Which of 9 crystals of space group C2/m has a maximum zone-centre phonon frequency without LO shift of 1036.67 cm⁻¹, within 60.00 cm⁻¹? We calculate the maximum zone-centre phonon frequency without LO shift for one candidate at a time, with r2SCAN+D3(BJ)-ATM in the unnamed code.

Below is the mean nearest-neighbour distance of each candidate, as found in earlier calculations.

\begin{tabular}{lr}
\hline
candidate & mean nearest-neighbour distance (Å) \\
\hline
Sc4InN5 & 2.2204 \\
AlCl3 & 2.3225 \\
ZnCd2C3N6 & 1.4945 \\
AlGaO3 & 1.7982 \\
ZrHf2S6 & 2.5436 \\
CaC2 & 1.6844 \\
BaC2 & 1.8185 \\
Nb2O5 & 1.8541 \\
Sc4AlN5 & 2.1709 \\
\hline
\end{tabular}

We choose the next candidate with a rule from earlier results. For crystals of space group C2/m, the maximum zone-centre phonon frequency without LO shift is mostly lower when the mean nearest-neighbour distance is larger.

The first candidate is BaC2. Its maximum zone-centre phonon frequency without LO shift comes out as 1904.97 cm⁻¹.

Too high. We need a larger mean nearest-neighbour distance, so we take Sc4InN5 (2.2204 Å). It gives 615.30 cm⁻¹.

Linear estimate puts the mean nearest-neighbour distance at about 2.0891 Å, so Sc4AlN5 (2.1709 Å) is next. It gives 677.46 cm⁻¹.

This is too low. So we pick a crystal with a smaller mean nearest-neighbour distance: Nb2O5, with 1.8541 Å. It gives 830.49 cm⁻¹.

No crystal was found. The wanted mean nearest-neighbour distance lies between 1.8185 Å and 1.8541 Å, judging by the results and the rule that guided the search. The untried candidates all fall outside this range. The closest was Nb2O5, with 830.49 cm⁻¹.